We seek a crystal among 13 crystals that contain fluorine with a band gap of 6.891 eV, within 0.200 eV. The band gap is computed for one candidate at a time. The calculations use HSE06@PBE in GPAW 26.7.0. The geometry of each crystal was first relaxed with PBEsol. We already know the mean atomic mass of every candidate. The table lists these values.

\begin{tabular}{lrr}
\hline
candidate & structure & mean atomic mass (u) \\
\hline
Y3CF5 & P-62m & 41.52 \\
AgBiF4 & Pmn2\_1 & 65.47 \\
BaMg2F6 & P-3m1 & 33.33 \\
NaLi2F3 & P2/m & 15.64 \\
CaF2 & Pnnm & 26.02 \\
Cd3Cl4F2 & I4/mmm & 57.45 \\
SbF3 & Pnma & 44.69 \\
SrSnF4 & R-3m & 47.05 \\
Ba2YTaF12 & C222 & 48.28 \\
RbNaF2 & P4/mmm & 36.61 \\
Al2InF9 & P4/mmm & 28.31 \\
Cs2SnF6 & P-3m1 & 55.39 \\
TlPF6 & R-3m & 43.67 \\
\hline
\end{tabular}

For crystals that contain fluorine, mean atomic masses and band gaps mostly move in opposite directions in earlier results. So a higher mean atomic mass points to a smaller band gap. The choice follows this rule.

We start with SrSnF4. The result is 4.603 eV. This is too low. So a crystal with a lower mean atomic mass comes next. That is BaMg2F6, with a mean atomic mass of 33.33 u. It gives 7.961 eV. A linear estimate asks for a mean atomic mass of about 37.70 u. Of the remaining crystals, RbNaF2 is nearest, with 36.61 u. This gives 6.848 eV. This crystal is the one we were looking for. The search ends.